### Finding the pressure that gives SrTe (rock salt) a chosen mean nearest-neighbour distance

At what pressure does the mean nearest-neighbour distance of SrTe (rock salt) reach 3.312 Å, within 0.005 Å? Calculations with PET-MAD-S 1.6 in UPET 0.3.1 answer this. Calculations can be done for 0, 1, 2 and 4 GPa and for no other setting.

The first run, at 0 GPa, gives 3.345 Å.

The result is too high, and pressure usually brings the atoms closer together. So 2 GPa is the next setting. It yields 3.288 Å.

Assuming a straight line through the last two runs, the target falls at about 1.2 GPa. The nearest setting, 1 GPa, gives 3.315 Å.

This meets the target, 3.312 Å, within the tolerance. The search took three runs.